Using PET-OMat-S in UPET 0.3.1, I looked for the share of Bi replaced by P that brings the lattice parameter a of CaZn2BiAs (P3m1) to 4.322 Å, to within 0.010 Å. I should say that runs are possible at 0, 33.3, 66.7 and 100 % and at nothing in between.

The first run was at 100 %, with a result of 4.126 Å.

The first run was at one end of the available settings, and its result came out too low. That leaves only the settings on one side, so the next run used 33.3 %, which gives 4.324 Å.

This result is close enough to 4.322 Å, so no further runs are needed. The search took two runs in total.